Which of the point defects in crystals that contain oxygen has the required change in volume per atom

This search covers 8 point defects in crystals that contain oxygen. The goal is a change in volume per atom of -2.21 % within 0.30 %, and candidates are calculated one after another using PBEsol in the unnamed plane-wave code. For each candidate we already have the distance to the site's neighbours from previous calculations, as listed here:

| candidate | crystal structure | defect | mean distance to neighbours (Å) |
|---|---|---|---|
| K3Ta2NbO9 | P4/mmm | F-doped, cell of 60 atoms | 2.179 |
| TiO2 | Pnma | 25% Sb | 2.047 |
| ZrTi3O8 | P2 | N-doped, cell of 24 atoms | 2.030 |
| ZnCdO2 | R-3m | 25% Cl | 2.795 |
| La2MgGeO6 | R-3 | Al-doped, cell of 40 atoms | 1.904 |
| ZrSiO4 | Imm2 | 12.5% Sb, −1.5% biaxial strain in the (110) plane | 1.978 |
| YCuO2 | R-3m | Hf-doped, cell of 28 atoms | 2.107 |
| SiSn6O8 | F-43m | Ga-doped, cell of 30 atoms | 1.899 |

We rely on a trend seen earlier for point defects in crystals that contain oxygen: where the distance to the site's neighbours is larger, the change in volume per atom is mostly larger as well. This helps decide which candidate comes next.

The first candidate is TiO2 with 25% Sb, and its change in volume per atom comes out at 6.65 %.

Too high. We move to a crystal with a smaller distance to the site's neighbours, namely Ga-doped SiSn6O8 (1.899 Å), which gives -2.26 %.

That meets the requirement, and this crystal is the one the search was after. The search took two runs.